**Finding the biaxial strain in the (100) plane at which GeSnO4 (P2/c) reached a chosen density**

The question was at which biaxial strain in the (100) plane GeSnO4 (P2/c) would have a density of 6.92 g/cm³, to within 0.02 g/cm³. Calculations with r2SCAN in the unnamed plane-wave code were used to answer it. We were able to run the calculations at -3.6, -2.4, -1.2 and 0 % and at no other settings.

At 0 %, the first calculation gave 6.77 g/cm³. At this point the value was too low. From physics, stretching a crystal usually lowers its density. Following this, −1.2 % was run next and gave 6.86 g/cm³.

A straight line through the last two runs reached the target at about −2.0 %. The nearest available setting was −2.4 %, which gave 6.95 g/cm³. Although the target of 6.92 g/cm³ fell between the results of −2.4 % and −1.2 %, neither of these neighbouring settings came within the tolerance, so the search found no setting. The nearest result was 6.95 g/cm³, obtained with −2.4 %. Linear interpolation placed the target at roughly −2.0 %.

All the runs described above are listed in the table below, in the order in which they were carried out.

```
strain (%)	density (g/cm³)
0	6.77
-1.2	6.86
-2.4	6.95
```